Tuning the band gap of W4SeS7 (P3m1) by pressure

This search concerned the pressure needed for W4SeS7 (P3m1) to reach a band gap of 0.68 eV, within 0.01 eV. The band gap was calculated with PBE, using GPAW 26.7.0. Relaxation of the crystal structures had been carried out beforehand with PBE+D3(BJ). The calculations were restricted to the settings 0, 0.5, 1 and 2 GPa, and no other values were accessible.

The first run, at 2 GPa, gave 0.62 eV. At the outermost setting the value was too low. This left the settings on one side only, and of these 0.5 GPa was taken next. It gave 0.71 eV.

A straight line through the last two runs reached the target at about 1.00 GPa. The nearest available setting was 1 GPa, which gave 0.68 eV. The search was therefore finished, having reached 0.68 eV within the tolerance.